## Search among crystals of space group R3m for a specified minimum direct gap

Using GPAW 26.7.0 with r2SCAN+D3(BJ), the minimum direct gap is calculated for candidates from 12 crystals of space group R3m, one at a time, until one reaches 0.460 eV within 0.070 eV. The candidates and their formation energy, as obtained in earlier calculations, are tabulated below.

```json
[
  {"candidate": "Al2SeS", "formation energy (eV/atom)": -0.9285},
  {"candidate": "WSeS", "formation energy (eV/atom)": -0.8126},
  {"candidate": "Mg2SbI", "formation energy (eV/atom)": -0.6475},
  {"candidate": "SiPbAs2", "formation energy (eV/atom)": 0.0474},
  {"candidate": "ZnCdSe2", "formation energy (eV/atom)": -0.7529},
  {"candidate": "HgPbTe2", "formation energy (eV/atom)": -0.1626},
  {"candidate": "GaS", "formation energy (eV/atom)": -0.8363},
  {"candidate": "GaTe", "formation energy (eV/atom)": -0.4272},
  {"candidate": "AgBiPCl", "formation energy (eV/atom)": -0.2992},
  {"candidate": "WMo3Se4S4", "formation energy (eV/atom)": -0.8884},
  {"candidate": "GaSe", "formation energy (eV/atom)": -0.6885},
  {"candidate": "Bi2Sb2Te5Se", "formation energy (eV/atom)": -0.2141}
]
```

Previous results show a tendency, within crystals of space group R3m, for a higher formation energy to go with a smaller minimum direct gap. This informs the order in which candidates are examined. The search starts with AgBiPCl, which gives 1.523 eV. With the value above the target, a candidate with a higher formation energy is needed, and SiPbAs2 (0.0474 eV/atom) gives 0.501 eV. The answer is SiPbAs2, with 0.501 eV, found after two runs.